Problem: which of 9 crystals of space group I-42d that contain arsenic has a minimum direct gap of 0.5 eV, within 0.1 eV? The minimum direct gap is calculated with HSE06 in the unnamed plane-wave code, one candidate at a time. Previous calculations provide the mean nearest-neighbour distance of all candidates. They are collected in the following table.

| candidate | mean nearest-neighbour distance (Å) |
|---|---|
| MgSiAs2 | 2.42 |
| CdGeAs2 | 2.50 |
| CaSiAs2 | 2.49 |
| CdSiAs2 | 2.44 |
| GaAlAs2 | 2.46 |
| SiPbAs2 | 2.52 |
| MgGeAs2 | 2.48 |
| ZnSnAs2 | 2.52 |
| ZnGeAs2 | 2.45 |

Among crystals of space group I-42d that contain arsenic, a larger mean nearest-neighbour distance has mostly gone with a smaller minimum direct gap in earlier results. The search uses this as a guide. ZnGeAs2 is calculated first and gives 1.0 eV. Too high. Next is a crystal with a larger mean nearest-neighbour distance, namely MgGeAs2 (2.48 Å), which gives 1.5 eV. The rule of thumb fails for MgGeAs2, whose result moved away from the target. So the mean nearest-neighbour distance is not sufficient as a guide, and the search proceeds. Since the value exceeds the target, we move to a larger mean nearest-neighbour distance and take SiPbAs2, whose mean nearest-neighbour distance is 2.52 Å. The result is 0.5 eV. The tolerance is met, and the search ends with this crystal.